### AlInAs2 (P3m1): the thickness of a film with (11-20) faces that gives a chosen band gap

The band gap of AlInAs2 (P3m1) should reach 1.796 eV within 0.040 eV. The thickness of a film with (11-20) faces is varied to find the point. Method: r2SCAN, program: VASP 6.6.1. Calculations can be done for 4.1, 8.3, 12.4 and 16.6 Å and for no other settings.

First setting 4.1 Å. The value comes out as 2.190 eV. Run one was at an extreme setting. The value was above the target. Only one direction is left to search. 8.3 Å was tried next. Result: 1.805 eV. This is close enough. The search is complete after two runs.